You vary the biaxial strain in the (0001) plane for HfSnSe3S (P3m1) until its minimum direct gap comes to 1.02 eV within 0.01 eV. The calculations run in VASP with PBE+D3(BJ). Only the settings -1.5, 0, +1.5 and +3 % are available for runs.

Run one uses +3 % and returns 1.08 eV. The first value is too high, and the setting behind it already lies at the edge of the range. The remaining candidates all lie on one side, and +1.5 % comes next. It yields 1.02 eV. This lies within the tolerance, so the search stops.